Our goal here is a mean nearest-neighbour distance of 2.587 Å for Ti5Se4 (I4/m), within 0.004 Å. We vary the pressure and calculate each setting with PET-OMat-S in UPET. We can only run calculations at 0, 2.5, 5 and 7.5 GPa, so those are the settings we have to work with.

Our first try is at 0 GPa, and it comes out at 2.610 Å. Right now we are too high. Here the physics helps: pressure usually brings the atoms closer together. That points us to 5 GPa, which gives 2.579 Å. The target falls between what we get at 0 GPa and at 5 GPa. We try 2.5 GPa, in between, and it gives 2.597 Å. No setting does the job. The neighbours 2.5 GPa and 5 GPa bracket 2.587 Å, but both miss the tolerance. Of the two, 5 GPa gets nearest, with 2.579 Å. Interpolating linearly between them, we would hit 2.587 Å at about 3.9 GPa.